### Which of the crystals that contain aluminium has the desired maximum zone-centre phonon frequency without LO shift?

Our goal is a maximum zone-centre phonon frequency without LO shift of 414.58 cm⁻¹, within 10.00 cm⁻¹, and the candidates are 9 crystals that contain aluminium. Each is calculated separately with r2SCAN using VASP. Earlier calculations give the volume per atom of each candidate, and these values are listed in the table below.

| candidate | structure | volume per atom (Å³) |
|---|---|---|
| Al4SbAs2P | P-42m | 23.777 |
| Al2CoRh | P4/mmm | 12.301 |
| AlAgSe2 | I-42d | 24.567 |
| Al2GaB2As5 | Imm2 | 18.937 |
| La2ScAlO6 | P4/mmm | 12.026 |
| Al4Sb2AsP | Cm | 25.425 |
| AlIn3Sb2P2 | Amm2 | 28.721 |
| Sc2AlN3 | P-3m1 | 10.390 |
| AlIn2AsP2 | P3m1 | 24.733 |

For crystals that contain aluminium, earlier results suggest that the volume per atom and the maximum zone-centre phonon frequency without LO shift tend to move in opposite directions: a larger volume per atom mostly comes with a lower maximum zone-centre phonon frequency without LO shift. This guides the choice of candidates.

Taking Al2CoRh first, we obtain 433.46 cm⁻¹. Because the last value is too high, the next candidate should have a larger volume per atom. Al2GaB2As5, at 18.937 Å³, is chosen and yields 614.91 cm⁻¹. Al2GaB2As5 brings the value further from the target, contrary to the guide. The volume per atom is therefore not all that counts, and the search continues. Because the last value is too high, the next candidate should have a larger volume per atom. AlIn3Sb2P2, at 28.721 Å³, is chosen and yields 353.38 cm⁻¹. If the last two results are joined by a straight line, the target falls at a volume per atom of about 26.431 Å³. The nearest candidate still available is Al4Sb2AsP, at 25.425 Å³, with a result of 411.92 cm⁻¹. This crystal is therefore the one the search was looking for.